# Films with (11-20) faces that contain tellurium: identification of a crystal with a target band gap

To identify a crystal with a band gap of 1.46 eV (tolerance 0.08 eV) among 11 films with (11-20) faces that contain tellurium, candidates were calculated sequentially with HSE06 in the unnamed code.

Values of mean nearest-neighbour distance for each candidate, from earlier calculations, are listed below.

```
candidate           crystal structure    film  mean nearest-neighbour distance (Å)
Zn4CdTeSe4(11-20)                 R3m   8.2 Å                                 2.46
Sc6TeO12(11-20)                   R-3   9.2 Å                                 1.96
ZnInAsTe(11-20)                   R3m   6.4 Å                                 2.54
MgTe(11-20)                 NiAs type  10.5 Å                                 2.85
Pb5Te3Se2(11-20)                 R-3m   8.9 Å                                 2.95
Mg2Zn3TeSe4(11-20)                R3m   4.1 Å                                 2.45
Zn2BeTeSe2(11-20)                P3m1   9.9 Å                                 2.34
Zn2Cd3Te3S2(11-20)                R3m   4.3 Å                                 2.50
Mg2CdHgTe4(11-20)                P3m1   6.9 Å                                 2.76
GaBiTeO6(11-20)                  P312  10.4 Å                                 1.93
ZnTe(11-20)                    P6_422   5.0 Å                                 2.58
```

Earlier results for films with (11-20) faces that contain tellurium show that those with a larger mean nearest-neighbour distance mostly have a smaller band gap. This guides the choice of candidates.

First run: GaBiTeO6(11-20), with a band gap of 3.58 eV. Since the value is above the target, ZnTe(11-20) is chosen next for its larger mean nearest-neighbour distance of 2.58 Å. It yields 1.89 eV. A straight line through the last two results puts the target at a mean nearest-neighbour distance of about 2.75 Å. Of the remaining candidates, Mg2CdHgTe4(11-20) comes nearest (2.76 Å), and it gives 2.55 eV. For Mg2CdHgTe4(11-20), the value shifted in the wrong direction. The mean nearest-neighbour distance therefore does not determine the result alone, and further candidates are needed. Since the value is above the target, Pb5Te3Se2(11-20) is chosen next for its larger mean nearest-neighbour distance of 2.95 Å. It yields 1.48 eV. This is the required crystal. The search is complete after four runs.